# Tuning the ionisation energy of TiO2 (P4_2/mnm) through the thickness of a film with (100) faces

The task is to find the thickness of a film with (100) faces at which TiO2 (P4_2/mnm) has an ionisation energy of 7.98 eV, within 0.02 eV. Calculations with PBE, run in CP2K 2026.2, provide the answer. Before these calculations, the crystal structures were relaxed with PBEsol. The available runs cover 4.6, 6.9, 9.2 and 11.5 Å and nothing in between.

The search opens at 6.9 Å, where the result is 7.77 eV.

This falls short of the target, but with only one result the direction is unclear. A second run at 4.6 Å gives 7.98 eV. With the target reached within the tolerance, no further runs are needed. In total the search took two runs.